At which strain along [100] under uniaxial stress does the mean nearest-neighbour distance of Ga2In2AsN3 (Pm) come to 2.0929 Å, within 0.0008 Å? I tried to answer this with PBE calculations in CP2K. Only the following settings could be computed: -1.5, -0.75, 0, +0.75 and +1.5 %.

I began with 0 %, which gives 2.0882 Å. So far the value was too low. It is well established that stretching a crystal usually moves its atoms apart, so the next setting to try was +1.5 %, and it gave 2.0945 Å.

0 % and +1.5 % lie on either side of the target, so +0.75 % is the natural next step. It gives 2.0906 Å. In the end no setting did the job. +0.75 % and +1.5 % are neighbours in the range, and the target of 2.0929 Å lies between their results, but neither lands within the tolerance. The closer of the two is +1.5 %, with 2.0945 Å. A straight line between them would reach the target at about +1.19 %.